# Adjusting shear strain between [001] and [110] to obtain a given mean nearest-neighbour distance for CeNi2SiGe (I4mm)

Calculations with SevenNet-l3i5, run in SevenNet 0.13.0, are used to locate the shear strain between [001] and [110] at which the mean nearest-neighbour distance of CeNi2SiGe (I4mm) comes to 2.4772 Å, with a tolerance of 0.0008 Å. Calculations are available at 0, +1.12, +2.25 and +3.38 % and at no other settings.

The search opens with a run at 0 %, which gives 2.4885 Å.

The first run was placed at one end of the range of settings, and its result came out too high. Only settings on one side are left to try, so the search moves to +2.25 %, which gives 2.4776 Å. Here the result agrees with the target of 2.4772 Å to within the tolerance, and the search closes after two runs.